The target is a minimum direct gap of 3.23 eV for MgTe (wurtzite), with a tolerance of 0.02 eV. The setting to be varied is the thickness of a film with (11-20) faces. All runs use r2SCAN in VASP. The crystal structures had been relaxed beforehand with PBE. Runs are possible at 4.6, 6.9, 9.2 and 11.5 Å, and at no other setting.

The search starts at 6.9 Å, which gives 3.28 eV. So far the value is too high. To learn which way to go, we calculate at 9.2 Å as well. This gives 3.27 eV.

The direction was correct, yet the target was not reached. We continue to 11.5 Å. The result is 3.23 eV. The result is close enough to 3.23 eV. The search is complete after three runs.